Calculations with HSE06@PBE, run in GPAW, were set up to find the strain along [100] under uniaxial stress at which the minimum direct gap of SiGe2SnO8 (Cmmm) reached 3.688 eV, give or take 0.005 eV. The calculations started from structures that had already been relaxed with PBEsol. Only a fixed set of settings was available for the simulations: -1.5, -1, -0.5 and 0 %.

A first calculation at 0 % yielded 3.656 eV. The first run had used the setting at one end of the range, and its value came out too low. That left only settings on one side, so the next run used −0.5 %, which gave 3.691 eV. The value was within the tolerance of the target, which ended the search after two runs. Interpolated from the runs, the setting for exactly 3.688 eV came out at about −0.457 %.